Target: a volume per atom of 11.73 Å³ (tolerance 0.01 Å³) for GaN (wurtzite), adjusted through the uniaxial strain along z. Method: PBE, the unnamed code. Calculations are available only at -3, -2.4, -1.8, -1.2, -0.6 and 0 %.

A first run was made at 0 %. It gives 11.76 Å³. It is known that stretching a crystal usually gives it more volume. As the value so far is too high, the next run used -1.2 % and yielded 11.62 Å³. The runs at -1.2 % and 0 % lie on either side of the target. The intermediate setting -0.6 % gives 11.69 Å³. The target of 11.73 Å³ lies between the results for the neighbouring settings -0.6 % and 0 %, but neither is within the tolerance. The closest is 0 %, with 11.76 Å³. Linear interpolation between the two results reaches the target at about -0.26 %.